**Tuning the effective hole mass of W4Se3S5 (Pm) through the biaxial strain in the (001) plane**

To find the biaxial strain in the (001) plane that brings the effective hole mass of W4Se3S5 (Pm) to 0.641 mₑ within 0.005 mₑ, a series of r2SCAN+D3(BJ) calculations was run in GPAW 26.7.0. Calculations are, however, available only at 0, +1, +2 and +3 %, so the answer must be drawn from these settings alone.

We begin at 0 %, which gives 0.717 mₑ.

At the extreme setting tried first, the value came out too high. This leaves only the settings on one side of it, and of these +1 % is the next to be tried, yielding 0.676 mₑ.

Taking the last two results to lie on a straight line gives an estimate of about +1.9 %, and the run is made at the nearest available setting, +2 %. It gives 0.643 mₑ.

With the target met to within the tolerance, nothing further is required.

The table that follows sets out all of these runs in the sequence in which they were performed.

```
strain (%)  hole mass (mₑ)
0                    0.717
1                    0.676
2                    0.643
```